Which of 10 crystals of three elements has a Debye temperature of 737 K, within 9 K? To answer this, the candidates are calculated one at a time with HSE12s in the unnamed code.

Earlier calculations give the volume per atom for every candidate. They are listed below.

```
candidate          volume per atom (Å³)
SrIrAs (P6_3/mmc)                 23.12
LiCo2Si (Heusler)                  9.64
Ti2Pb2O5 (P4/mmm)                 13.79
YAgS2 (P-42_1m)                   21.95
Al2NiCu (Heusler)                 12.36
ScAgS2 (P-42_1m)                  19.44
Al3NiAg2 (P4/mmm)                 14.89
LaZnSi (P6_3/mmc)                 22.71
Sr2Ti2O5 (P4/mmm)                 12.78
Al2NiAg (Heusler)                 13.88
```

The choice is guided by earlier results. For crystals of three elements, those with a larger volume per atom mostly show a lower Debye temperature. The search starts with Sr2Ti2O5. It gives 541 K. This falls short of the target. The next crystal, LiCo2Si, has a smaller volume per atom of 9.64 Å³. Its result is 739 K. This is the crystal that was looked for. The search ends here.